At which pressure does the minimum direct gap of AlGa2N3 (P3m1) come to 2.644 eV, within 0.020 eV? Calculations with RPBE, run in GPAW, are used to answer this. A separate PBEsol relaxation preceded these calculations. The available settings are limited to 0, 4, 8, 12 and 16 GPa.

A first run at 16 GPa gives 2.991 eV.

The result from the first run, made at one end of the settings, is too high. The search is thus confined to one side, and 12 GPa follows. The value obtained is 2.888 eV.

A straight line through the last two runs reaches the target at about 2.5 GPa. The nearest available setting, 4 GPa, gives 2.656 eV.

With this, the target of 2.644 eV is matched within the tolerance. The search ends here.